## Searching crystals that contain sulfur for a wanted band gap

Take 11 crystals that contain sulfur. We look for a band gap of 4.017 eV, with a tolerance of 0.060 eV. We calculate one crystal after another with LDA in GPAW 26.7.0. The atoms were not relaxed in these runs. That step had been done before, with HSE06. Before any run, we have the mean atomic mass of each candidate. It is listed below.

| candidate | mean atomic mass (u) |
|---|---|
| ZnS (zinc blende) | 49 |
| ScCuS2 (R-3m) | 43 |
| AlAuHg2S4 (I-42m) | 94 |
| Li2SeC2SN2 (P1) | 22 |
| BaW2S6 (C2/m) | 77 |
| CdS (P4_2/mnm) | 72 |
| AlGaTeS2 (Imm2) | 58 |
| ZrS2 (Fd-3m) | 52 |
| InCu2BS4 (I-4) | 48 |
| CaCu2GeSe2S2 (C2) | 58 |
| SrAu2SiS4 (I222) | 80 |

For crystals that contain sulfur, a higher mean atomic mass mostly goes with a smaller band gap. That is what earlier results show. So it guides which candidate we pick. Take AlAuHg2S4 first. It gives 0.000 eV. That is too low. So we want a crystal whose mean atomic mass is lower. We take Li2SeC2SN2, with a mean atomic mass of 22 u. It gives 4.012 eV. This meets 4.017 eV within the tolerance. So the search has found its crystal.